This example searches among 12 crystals of space group R-3m. The goal is a maximum zone-centre phonon frequency without LO shift of 415.8 cm⁻¹, within 20.0 cm⁻¹. Each run calculates one candidate with PBEsol in Quantum ESPRESSO 7.5. The table lists the volume per atom for each candidate. These values come from earlier calculations.

| candidate | volume per atom (Å³) |
|---|---|
| ScAl2GaN4 | 9.308 |
| NaYF4 | 13.821 |
| Tl2BrCl | 33.353 |
| KAsS2 | 22.361 |
| Ca2N | 23.195 |
| Sr2IN | 26.042 |
| ScAgS2 | 18.532 |
| B6O | 7.289 |
| MgHgO2 | 13.313 |
| Ba2TeS | 36.575 |
| RbTlO2 | 16.595 |
| K5ICl4 | 32.342 |

To choose, we look at earlier results for crystals of space group R-3m. There, a lower maximum zone-centre phonon frequency without LO shift mostly goes with a larger volume per atom.

The first candidate is Ba2TeS. Its maximum zone-centre phonon frequency without LO shift comes out as 169.4 cm⁻¹. Too low. We move to a smaller volume per atom and choose Sr2IN (26.042 Å³). This gives 351.5 cm⁻¹. A linear estimate from the last two results gives a volume per atom of about 22.323 Å³. Among the crystals left, KAsS2 is nearest, at 22.361 Å³. There we get 280.2 cm⁻¹. For KAsS2 the value moved the wrong way. The rule of thumb fails here. The volume per atom alone does not decide the result. We continue. We are too low. A crystal with a smaller volume per atom should help. ScAgS2 has 18.532 Å³ and gives 289.6 cm⁻¹. The result lies below the target. So we turn to NaYF4, which has a smaller volume per atom of 13.821 Å³. Its value is 450.8 cm⁻¹. The value exceeds the target. Next is RbTlO2, with a larger volume per atom, namely 16.595 Å³. The calculation gives 411.7 cm⁻¹. This crystal is the one we were looking for.